Find the strain along [110] under uniaxial stress that brings the uniaxial stress of Ta3NbRu4 (I4/mmm) to 5.07 GPa within 0.60 GPa. Calculations use r2SCAN in VASP 6.6.1. Restrict the search to -1.6, -0.8, +0.8 and +1.6 %, since these are the only settings at which runs can be carried out.

Starting at +0.8 %, the calculation gives 2.77 GPa. So far the result is too low, and more stretching needs more tensile stress. This points to +1.6 %, where we obtain 5.34 GPa. This is within the tolerance of the target, so the search ends here. Exactly 5.07 GPa corresponds, by interpolation, to about +1.516 %.